**Worked example: which thickness of a hydrogen-capped film with (0001) faces yields the wanted minimum direct gap for Ge (P6_3/mmc)**

Exercise: find the thickness of a hydrogen-capped film with (0001) faces for which the minimum direct gap of Ge (P6_3/mmc) equals 0.31 eV to within 0.03 eV. We use r2SCAN, as implemented in VASP 6.6.1. Only the settings 6.6, 9.9, 13.2 and 16.5 Å are available for the calculations.

Start with a run at 9.9 Å. This gives 0.52 eV. That is too high. A single point does not show the trend. A run at 6.6 Å gives 0.82 eV. The last step went the wrong way. We therefore try 16.5 Å, on the other side. This gives 0.30 eV. That completes the search. The answer is 16.5 Å, with a value of 0.30 eV, after three runs.